We look for the strain along [11-20] under uniaxial stress at which MoP (WC type) has a density of 7.22 g/cm³ (to within 0.01 g/cm³), using PBE in CP2K 2026.2. Runs can be performed at -0.8, 0, +0.8 and +1.6 %, but not at any intermediate setting.

Our first run is at 0 % and gives 7.25 g/cm³. The result so far is too high. Since stretching a crystal usually lowers its density, we move to +1.6 %, which gives 7.19 g/cm³. A straight line through the last two runs reaches the target at about +0.80 %. The nearest available setting, +0.8 %, gives 7.22 g/cm³. This is within the tolerance, so the search ends here after three runs.